This section describes a search for the biaxial strain in the (0001) plane at which the calculated strain normal to the plane of CaSnPbCl6 (P312) equals −2.17 % within 0.40 %. All runs used PBEsol as implemented in GPAW 26.7.0. Runs are available at -2.4, -1.2, +1.2 and +2.4 % and at no other settings.

The initial setting of +2.4 % results in −3.97 %.

Given that a crystal that is stretched in a plane usually gets thinner across it, and that the value found so far is too low, the search continues at +1.2 %. The result there is −1.98 %. This lies within the tolerance, and the search ends here.